The search looks for the share of S replaced by Cl that brings the distance to the site's neighbours of Mo3SeS5 (Cm) to 2.499 Å within 0.005 Å, using PET-OMat-S+D3(BJ) calculations in UPET. Only the settings 0, 6.67, 10 and 20 % are available for runs.

A first run at 6.67 % yields 2.473 Å.

The result lies below the target, and a single run gives no direction. The run at 10 % gives 2.475 Å.

The last step moved toward the target without reaching it. At 20 %, further on, the result is 2.501 Å.

The result lies within the tolerance of the target, and the search stops after three runs.